Among 10 sheets that contain molybdenum, a crystal with a minimum direct gap of 1.752 eV, within 0.030 eV, is sought. Calculations with optB88-vdW in CP2K 2026.2 are carried out for one candidate after another. For each candidate, the mean nearest-neighbour distance had already been calculated. These values are collected in the table below.

\begin{tabular}{lrr}
\hline
candidate & form & mean nearest-neighbour distance (Å) \\
\hline
WMoO4 & single layer & 2.029 \\
Mo2SeS3 & 2 layers & 2.451 \\
WMoSe4 & 2 layers & 2.560 \\
WMoBr4O4 & 2 layers & 2.063 \\
MoTe2 & 2 layers & 2.774 \\
MoS2 & 3 layers & 2.433 \\
MoSeS & single layer & 2.484 \\
MoO3 & 2 layers & 1.775 \\
MoTeSe & single layer & 2.636 \\
WMoS4 & single layer & 2.418 \\
\hline
\end{tabular}

Among sheets that contain molybdenum, a larger mean nearest-neighbour distance has mostly been found together with a smaller minimum direct gap in earlier results, and the selection was guided accordingly.

1. For the first candidate, MoSeS, a value of 1.527 eV is found.
2. With the result too low, WMoS4 is taken next, as its mean nearest-neighbour distance of 2.418 Å is smaller. It gives 1.710 eV.
3. The last value lies below the target. Moving to a smaller mean nearest-neighbour distance, WMoBr4O4 (2.063 Å) is calculated, and 0.791 eV is obtained.
4. For WMoBr4O4, the value moves away from the target, which shows that the mean nearest-neighbour distance is not the only factor. The search is continued nonetheless. Since the value is too low, a candidate with a smaller mean nearest-neighbour distance is chosen. MoO3 (1.775 Å) gives 2.646 eV.
5. The straight line through the two latest results indicates a mean nearest-neighbour distance of about 1.914 Å. Among those left, WMoO4, at 2.029 Å, is nearest. It yields 1.752 eV.

The target of 1.752 eV is matched within the tolerance by this crystal, and the search was closed after five runs.